## Adjusting the biaxial strain in the (0001) plane to reach a set maximum atomic spin moment in MnFeCo3Ni3 (R-3m)

Using PBE in FLEUR MaX-R8.1, we determined the biaxial strain in the (0001) plane required for the maximum atomic spin moment of MnFeCo3Ni3 (R-3m) to equal 2.699 μB within 0.004 μB. The structures were not relaxed in this step but had already been optimised with PBEsol. Runs are available at -0.8, 0, +0.8 and +1.6 % and at no other settings.

An initial calculation at +1.6 % returned 2.783 μB. An extreme setting was used for the first run, and its value exceeded the target. The remaining candidates therefore all lay to one side of it. Moving to 0 % gave 2.731 μB. The last two results, joined by a straight line, point to about -0.98 %. A calculation at the nearest available setting, -0.8 %, gave 2.698 μB. This meets the target: at -0.8 %, the value is 2.698 μB, reached after three runs.